### Searching films that contain fluorine for a target band gap

To find a band gap of 7.665 eV within 0.200 eV among 8 films that contain fluorine, the candidates are calculated one by one with HSE06 in the unnamed plane-wave code.

The mean nearest-neighbour distance of the candidates, as obtained in earlier calculations, is summarised in the following table.

| candidate | crystal structure | film | mean nearest-neighbour distance (Å) |
|---|---|---|---|
| La2SeNF(110) | C2/m | 15.1 Å | 2.4521 |
| Ca2SF2(11-20) | P-3m1 | 9.7 Å | 2.3855 |
| Sr2NF(001) | Fd-3m | 10.6 Å | 2.5450 |
| BaAgSeF(100) | P4/nmm | 6.5 Å | 2.5822 |
| SrGeF6(110) | Fm-3m | 5.9 Å | 1.8598 |
| CaF2(311) | fluorite | 21.2 Å | 2.2928 |
| BaMgF4(010) | Cmc2_1 | 14.6 Å | 2.0785 |
| BaNiF6(11-20) | R-3m | 7.3 Å | 1.8873 |

Within films that contain fluorine, earlier results link a larger mean nearest-neighbour distance to a smaller value of band gap in most cases. The candidates are chosen accordingly.

For BaNiF6(11-20), the first candidate, the calculation gives 4.253 eV. To raise the value, the next candidate is SrGeF6(110), with a smaller mean nearest-neighbour distance of 1.8598 Å. Its result is 7.555 eV. This is the crystal that was looked for, and the search ends.